Goal: find the thickness of a hydrogen-capped film with (110) faces at which Si2Sn (Imma) has an electron affinity of 3.61 eV, within 0.04 eV. We use PBE calculations in VASP 6.6.1. Values are available at 3.9, 5.8, 7.7 and 9.7 Å. Other settings have no entries.

Run 1 is at 3.9 Å. The result is 2.77 eV. The first run used a setting at one end of the range. Its result was too low. Only settings on one side are left. The next run uses 5.8 Å and gives 3.08 eV. The last step went the right way but not far enough. The next run is at 7.7 Å, further on. It gives 3.42 eV. The direction is right, but the step was too small. A run at 9.7 Å gives 3.63 eV. The target is met within the tolerance. The search ends after four runs.